Which pressure gives Si (diamond) a lattice parameter a of 5.37 Å, to within 0.01 Å? This is determined by calculations with PBE in SIESTA 5.4.2. The available settings are 0, 2, 4, 6 and 8 GPa, and runs at any other setting are not possible.

Run 1, at 0 GPa: 5.49 Å. The search moves to 2 GPa, because the value is too high and pressure usually shortens the lattice parameters. At 2 GPa the result is 5.45 Å. From the last two runs, a linear estimate gives roughly 6.0 GPa. The closest setting that can be used is 6 GPa. It yields 5.38 Å. 6 GPa is the answer, with a result of 5.38 Å.